### Setting the volume per atom of TaSe2 (P6_3/mmc) by variation of biaxial strain in the (0001) plane

Task: find the biaxial strain in the (0001) plane at which TaSe2 (P6_3/mmc) has a volume per atom of 20.45 Å³ (tolerance 0.06 Å³). Calculations are run with PBE+D3(BJ) in VASP. Runs are possible only at the following settings: -3.6, -2.4, -1.2 and 0 %.

Run 1, at 0 %: 20.89 Å³. Because stretching a crystal usually gives it more volume, and the value obtained so far is too high, the search was moved to -1.2 %. This run gave 20.49 Å³. This is within the tolerance, and the search ends.